Question: which pressure brings the minimum direct gap of SnSeS (P3m1) to 1.185 eV, within 0.006 eV? Method: PBE+D3(BJ) in VASP. No setting other than 0, 0.5, 1 and 1.5 GPa is open for a run.

The search starts at 0 GPa. The result there is 1.235 eV.

The search began at the end of the range. That first value was too high. So the remaining settings all lie on one side. Next comes 0.5 GPa, which gives 1.185 eV. That is within the allowed distance from 1.185 eV. The search is complete.